Matching a desired electron affinity across films with (11-20) faces

Which of 11 films with (11-20) faces has an electron affinity of 3.92 eV, within 0.10 eV? The electron affinity is determined for one candidate at a time with Quantum ESPRESSO 7.5 using PBE. The table below lists the band gap of each candidate, taken from earlier calculations.

```json
[
  {"candidate": "InN(11-20)", "crystal structure": "wurtzite", "film": "7.1 Å", "band gap (eV)": 0.5},
  {"candidate": "Cd2AgAuSb2(11-20)", "crystal structure": "R3m", "film": "4.7 Å", "band gap (eV)": 1.2},
  {"candidate": "Li4IN(11-20)", "crystal structure": "R-3m", "film": "7.7 Å", "band gap (eV)": 1.7},
  {"candidate": "CdSiSbN(11-20)", "crystal structure": "P3m1", "film": "5.9 Å", "band gap (eV)": 0.8},
  {"candidate": "La2LuYO6(11-20)", "crystal structure": "P3m1", "film": "5.7 Å", "band gap (eV)": 2.5},
  {"candidate": "SnPb2TeS2(11-20)", "crystal structure": "P3m1", "film": "8.7 Å", "band gap (eV)": 1.0},
  {"candidate": "Al3In2As3P2(11-20)", "crystal structure": "R3m", "film": "6.2 Å", "band gap (eV)": 0.6},
  {"candidate": "AlSb(11-20)", "crystal structure": "wurtzite", "film": "4.4 Å", "band gap (eV)": 1.5},
  {"candidate": "ZnCdHgS3(11-20)", "crystal structure": "P3m1", "film": "6.1 Å", "band gap (eV)": 1.5},
  {"candidate": "Zn3Se2S(11-20)", "crystal structure": "P3m1", "film": "8.0 Å", "band gap (eV)": 2.0},
  {"candidate": "GaInAsN(11-20)", "crystal structure": "R3m", "film": "3.7 Å", "band gap (eV)": 1.2}
]
```

Earlier results for films with (11-20) faces show that those with a larger band gap mostly have a smaller electron affinity, and this trend guided the choice of candidates.

The first calculation, for ZnCdHgS3(11-20), returns 4.33 eV.

Because the last value is too high, Zn3Se2S(11-20) is chosen next for its larger band gap of 2.0 eV, yielding 3.83 eV.

This value matches the target of 3.92 eV within the tolerance, so this crystal is the one sought.